## Protocol: selecting one of the crystals of space group P-6m2 by its Young's modulus

Aim: a crystal among 11 crystals of space group P-6m2 with a Young's modulus of 81.39 GPa, within 3.00 GPa. Method: PBE+D3(BJ) in GPAW, one candidate at a time.

Earlier calculations give the following mean nearest-neighbour distance for the candidates.

```
candidate,mean nearest-neighbour distance (Å)
WMoTe2S2,2.5633
Mo3SnS8,2.4470
ReSnS4,2.4924
WMoO4,2.0385
InTe,2.8145
Al2TeSe,2.5470
ReSeS,2.4659
GaInTe2,2.6902
HfMoS4,2.4778
WTeSe,2.6286
GaSe,2.4666
```

I guide the choice by a trend seen in earlier results for crystals of space group P-6m2: those with a larger mean nearest-neighbour distance mostly have a lower Young's modulus.

The first candidate is HfMoS4, which gives 67.69 GPa. Since the result falls short of the target, I choose Mo3SnS8, with a smaller mean nearest-neighbour distance of 2.4470 Å. It yields 81.67 GPa. The result is close enough to 81.39 GPa, so this crystal is my answer.